Calculations with PBEsol in VASP 6.6.1 were used to find the biaxial strain in the (001) plane at which BeTe (zinc blende) has a density of 5.041 g/cm³, within 0.007 g/cm³. Calculations are available only at 0, +0.75, +1.5 and +2.25 %.

At 0 %, the first calculation gave 5.134 g/cm³.

So far the result is too high. It is known that stretching a crystal usually lowers its density. The search therefore moves to +0.75 %. There the value is 5.089 g/cm³.

Drawing a straight line through the last two results gives about +1.55 % for the target. The closest setting available, +1.5 %, gave 5.045 g/cm³.

This meets the tolerance. In total, the search required three runs.